The task: find the biaxial strain in the (111) plane at which Mo (bcc) has a density of 10.346 g/cm³, within 0.010 g/cm³. We calculate with PET-MAD-S 1.6 in UPET. Runs are available at -2.25, -1.5, -0.75 and 0 % and at no other setting, so the answer must be one of these.

We start with 0 % and obtain 10.071 g/cm³. The last value is too low, and stretching a crystal usually lowers its density. So we step to -1.5 %, where the calculation returns 10.262 g/cm³.

If we draw a straight line through the last two results, it hits the target near -2.16 %. At -2.25 %, the nearest setting, we obtain 10.348 g/cm³. The result matches 10.346 g/cm³ within the tolerance, which ends the search.

All runs from the steps above appear below, listed in the order we made them.

| strain (%) | density (g/cm³) |
|---|---|
| 0 | 10.071 |
| -1.5 | 10.262 |
| -2.25 | 10.348 |